Finding the biaxial strain in the (001) plane that gives Li2Si2O5 (Ccc2) the wanted band gap

We look for the biaxial strain in the (001) plane that gives Li2Si2O5 (Ccc2) a band gap of 5.136 eV, within 0.006 eV. Each run is a PBEsol calculation in ABINIT 10.8.3. Pick the setting from this list: 0, +1, +2 and +3 %. Other values cannot be run.

Run 1 is at 0 %. We get 5.167 eV. Our first run took an end setting. The value came out too high. So we can only move in one direction. We try +2 % and get 5.089 eV. From the last two runs, a straight line points to about +0.8 %. We use +1 %, the nearest available setting. The result is 5.132 eV. We are close enough to 5.136 eV now, so we stop. In total we made three runs.

The next table shows every run described above, in order.

| strain (%) | band gap (eV) |
|---|---|
| 0 | 5.167 |
| 2 | 5.089 |
| 1 | 5.132 |